For GeS (Pnma), the number of layers is adjusted until the electron affinity comes to 3.12 eV, within 0.02 eV. The electron affinity is calculated with HSE03 in VASP 6.6.1. Geometries were taken from a rev-vdW-DF2 relaxation done beforehand. Runs are available only at 1, 2, 3 and 5 layers.

The first setting is 3 layers. It gives 3.39 eV. The value exceeds the target. With only one run the direction is unclear. At 1 layer, the second run gives 3.12 eV. The search finished after two runs. The last result is within the tolerance.